# Setting the density of BaZrAl2O6 (R32) by adjustment of pressure

Calculations with rigid-ion Morse in LAMMPS are used to find the pressure that brings the density of BaZrAl2O6 (R32) to 6.090 g/cm³ within 0.020 g/cm³. Calculations are available only at the following settings: 0, 3, 6 and 12 GPa.

A first calculation at 0 GPa yields 5.753 g/cm³. With the result too low, the next setting is chosen on the side indicated by physics: pressure raises the density. The run at 6 GPa returns 5.938 g/cm³. A linear estimate from the last two runs places the target near 10.9 GPa. The run is therefore made at 12 GPa, the closest available setting, and gives 6.102 g/cm³. This meets the tolerance, and the search is complete after three runs.

The following table records all runs described above, in chronological order.

| pressure (GPa) | density (g/cm³) |
|---|---|
| 0 | 5.753 |
| 6 | 5.938 |
| 12 | 6.102 |